Finding the biaxial strain in the (010) plane that gives MgSiN2 (Pna2_1) a target minimum optical phonon frequency

To find the biaxial strain in the (010) plane at which MgSiN2 (Pna2_1) has a minimum optical phonon frequency of 204.5 cm⁻¹ (within 0.5 cm⁻¹), I ran a series of PBEsol calculations in the unnamed code. It should be said that the calculations are restricted to -1, 0, +1 and +2 %.

At 0 %, the calculation gives 212.1 cm⁻¹. Too high, but with only one run the direction is unknown. A run at +2 % gave 204.4 cm⁻¹. This agrees with 204.5 cm⁻¹ within the tolerance, so no further runs are needed.